Target: a band gap of 4.78 eV for Li2NbSbO6 (R-3), within 0.01 eV. The strain along [0001] under uniaxial stress is varied in HSE06@PBE runs with GPAW. Structures come from an earlier relaxation with PBEsol. Runs are possible only at -0.75, 0, +0.75 and +1.5 %.

At 0 %, the first run gives 4.74 eV. This is below the target. With a single run the direction is unclear, so +1.5 % is tried next: 4.66 eV.

A straight line through the last two runs reaches the target at about −0.75 %. The nearest available setting, −0.75 %, gives 4.78 eV. That is close enough to the target of 4.78 eV, and the search stops after three runs.